Calculations with BLYP in Quantum ESPRESSO 7.5 are used to find the biaxial strain in the (001) plane that gives BaSrZr2O6 (P4/mmm) a band gap of 3.118 eV, with a tolerance of 0.010 eV. The crystal structures had been relaxed with r2SCAN before these calculations. Runs are available at 0, +1, +2 and +3 % and at no intermediate or further settings.

The run at +1 % is the first and gives 3.274 eV. Because the value is too high and one point does not give the direction, the next run is at 0 %. The result is 3.356 eV. A linear estimate based on the last two runs gives +2.9 %. This is rounded to the nearest available setting, +3 %, which gives 3.119 eV. This meets the target within the tolerance. The search stops here, with three runs made in total.